Among 10 crystals of four elements, one with an effective electron mass of 0.38 mₑ is sought, within 0.01 mₑ. The candidates are calculated one by one with PBEsol in Quantum ESPRESSO 7.5.

Earlier calculations give the minimum direct gap for every candidate. They are listed here.

| candidate | minimum direct gap (eV) |
|---|---|
| NaIn2AgS4 (C2/m) | 0.98 |
| LaTaPb2O6 (C2/m) | 1.90 |
| Sc2Al3InN6 (P-3m1) | 1.91 |
| K2NaAlF6 (Fm-3m) | 7.00 |
| BaCa2Ti3O9 (Cmmm) | 2.06 |
| YSc4GaN6 (Cm) | 0.34 |
| Sr2HfSnO6 (I4/m) | 4.19 |
| Sc2SeSO (P6_3mc) | 1.30 |
| CaZr2PbO6 (Amm2) | 3.33 |
| Al4SbAs2P (Amm2) | 0.64 |

The choice of candidate relies on earlier results for crystals of four elements. In those results, the effective electron mass is mostly larger where the minimum direct gap is larger. The first candidate is K2NaAlF6. Its effective electron mass comes out as 0.53 mₑ. The last result is too high. A smaller minimum direct gap should help, so Sr2HfSnO6 (4.19 eV) is calculated. It gives 0.38 mₑ. This crystal meets the target. No further candidates were checked.